In search of the right strain along [11-20] under uniaxial stress: the volume per atom of MgSnO3 (R32)

The aim here is to find the strain along [11-20] under uniaxial stress at which MgSnO3 (R32) attains a volume per atom of 11.60 Å³, to within 0.01 Å³. The answer comes from calculations with PET-OMat-S, run in UPET 0.3.1. Within this study, a crystal can be computed at -2.4, -1.2, 0, +1.2 and +2.4 % only.

The first run, at 0 %, gives 11.70 Å³. It is well established that stretching a crystal usually gives it more volume. As the current result was too high, the setting −1.2 % was the sensible next choice, and it returned 11.65 Å³. The two latest results, joined by a straight line, suggest about −2.4 %. At −2.4 %, the closest available value, the calculation gives 11.60 Å³. With this result inside the tolerance, the search is complete after three runs.